The question addressed here is at which share of Sn replaced by C the lattice parameter b of Si3Sn5 (Cm) comes to 4.0497 Å within 0.0100 Å. Calculations with PBEsol in VASP provide the answer. Runs can be carried out at 0, 5, 10 and 20 %, and at no other setting.

A first calculation at 10 % yields 4.1968 Å. To learn which way to move from a value above the target, a second calculation is carried out at 5 %. It gives 4.2469 Å.

By a linear estimate through the last two points, the target lies at about 24.7 %. The next run therefore uses 20 % and gives 4.0549 Å. The result therefore matches the target of 4.0497 Å within the tolerance, and no further runs are needed.